Here we have 12 crystals of space group I-42m that contain oxygen, and we want the one whose lattice parameter a is 6.960 Å, within 0.080 Å. We'll compute lattice parameter a candidate by candidate with LDA in the unnamed code. We already have the mean atomic mass for every candidate, listed below.

| candidate | mean atomic mass (u) |
|---|---|
| EuTi2PbO6 | 55.09 |
| Rb3TaO8 | 47.11 |
| Cs2RbTaO8 | 55.02 |
| SrCaSn2O6 | 46.11 |
| CsRb2TaO8 | 51.07 |
| SrAl2SnO6 | 35.63 |
| SrHfAl2O6 | 41.61 |
| SrCaHf2O6 | 58.07 |
| Cs3TaO8 | 58.97 |
| LuScAl2O6 | 36.99 |
| SrZrAl2O6 | 32.88 |
| SrTiAl2O6 | 28.54 |

So to pick the next candidate, we lean on what earlier results show for crystals of space group I-42m that contain oxygen: those with a higher mean atomic mass mostly have a larger lattice parameter a.

1. First up is SrZrAl2O6: 5.132 Å.
2. This is too low. A crystal with a higher mean atomic mass is next. This is Cs2RbTaO8, with a mean atomic mass of 55.02 u. It gives 7.205 Å.
3. From a straight line through the last two results, the target sits at about 52.40 u in mean atomic mass. Nearest of the remaining candidates is CsRb2TaO8 (51.07 u), which gives 7.017 Å.

This one meets the target of 6.960 Å within the tolerance, which makes it the crystal we were after.